Finding a crystal with a given formation energy among crystals that contain tantalum

We search 10 crystals that contain tantalum for one with a formation energy of -3.008 eV/atom. A deviation of up to 0.060 eV/atom is accepted. Each candidate is calculated in turn with optB86b-vdW in VASP. For every candidate, the mean atomic mass is known beforehand. The following table gives it.

```
candidate	mean atomic mass (u)
TiTaC2 (P4/mmm)	63.21
TaAg4 (I4/m)	122.49
TaN (NiAs type)	97.48
Ta2NbN3 (Amm2)	82.80
TaSi (NiAs type)	104.52
Ta2Cu3Ag (P3m1)	110.07
ZrTaW (Imma)	152.00
Ta2O5 (Cmmm)	63.13
Hf2TaN (Cmmm)	137.98
Ta2VSi6 (Fmmm)	64.59
```

Earlier results for crystals that contain tantalum show a pattern. Those with a higher mean atomic mass mostly have a higher formation energy. This guides our choice among them.

The first crystal tried is TaAg4. The result is 0.348 eV/atom.

The value is too high. We therefore choose a crystal with a lower mean atomic mass. That crystal is Ta2O5, with 63.13 u. It gives -3.015 eV/atom.

This value is close enough to -3.008 eV/atom. The search is complete after two runs.